### Locating the biaxial strain in the (010) plane that yields a desired minimum direct gap for AlAgO2 (Pna2_1)

At which biaxial strain in the (010) plane does the minimum direct gap of AlAgO2 (Pna2_1) reach 1.72 eV, within 0.01 eV? We answer this with LAK calculations in VASP 6.6.1. Before the calculations, each crystal structure was relaxed with PBEsol. Runs can be carried out only at -2.4, -1.2, 0, +1.2 and +2.4 %, with no intermediate settings.

We start at -1.2 % and obtain 1.77 eV. Too high, but a single point leaves the direction open, so a second run follows at +1.2 %. It yields 1.66 eV. Linear estimation from the two latest runs gives about -0.1 %. The nearest available setting is 0 %, which returns 1.72 eV. The search is complete after three runs, since this value matches the target within the tolerance.